Goal: a mean nearest-neighbour distance of 2.6206 Å for In3TeSeS (Cm), within 0.0030 Å, by adjusting the pressure. All runs use r2SCAN+D3(BJ) in VASP. The workflow only runs at a fixed set of settings, so I can choose among 0, 1.5, 3 and 4.5 GPa and no other values.

At 0 GPa, the first calculation yields 2.6300 Å. The value so far is too high. Since pressure usually brings the atoms closer together, I moved to 1.5 GPa, which gave 2.6151 Å. This search found no setting within the tolerance. The target, 2.6206 Å, lies between the results of the neighbours 0 GPa and 1.5 GPa. I keep 1.5 GPa as the closest, with 2.6151 Å, and a linear estimate between the two gives about 0.9 GPa.